### Determination of the pressure at which Al4CoNi3 (P4/mmm) reaches a specified mean nearest-neighbour distance

The question addressed here is what pressure gives Al4CoNi3 (P4/mmm) a mean nearest-neighbour distance of 2.477 Å, within 0.001 Å. It is answered by a sequence of SevenNet-0 calculations in SevenNet. Calculations are available only at the following settings: 0, 1.5, 3 and 6 GPa.

A first calculation at 0 GPa returns 2.484 Å. So far the result is too high. It is known that pressure usually brings the atoms closer together. The search therefore moves to 3 GPa, which yields 2.470 Å. From the last two runs, a linear estimate puts the target at about 1.5 GPa. Of the settings available, 1.5 GPa lies closest, and there the result is 2.477 Å. This is close enough to the target of 2.477 Å to satisfy the tolerance. The search therefore ends, having required three runs.